Calculations with HSE06 in VASP 6.6.1 determine at which biaxial strain in the (001) plane the band gap of ZrHfO4 (P-4m2) comes to 6.01 eV within 0.03 eV. Before computing these values, we optimize the structures with PBE. The available settings are limited to -1.2, 0, +1.2 and +2.4 %.

We start at 0 % and obtain 5.90 eV.

The result lies below the target, so we probe −1.2 % to see which way the value moves. This run gives 6.00 eV. This lies within the tolerance of the target, and the search ends here.